# Target mean nearest-neighbour distance of Ta2Si3C5 (I-4m2) by varying the biaxial strain in the (001) plane

Using VASP and PBEsol, we sought the biaxial strain in the (001) plane at which the mean nearest-neighbour distance of Ta2Si3C5 (I-4m2) comes to 1.9493 Å, with a tolerance of 0.0009 Å. Runs are available only at -0.8, 0, +0.8 and +1.6 %.

At 0 %, the starting value is 1.9441 Å. So far the result is too low, and stretching a crystal usually moves its atoms apart. The search therefore moves to +0.8 %, with 1.9499 Å.

The result is within tolerance, which ends the search after two runs. By interpolation, the value 1.9493 Å itself lies at about +0.717 %.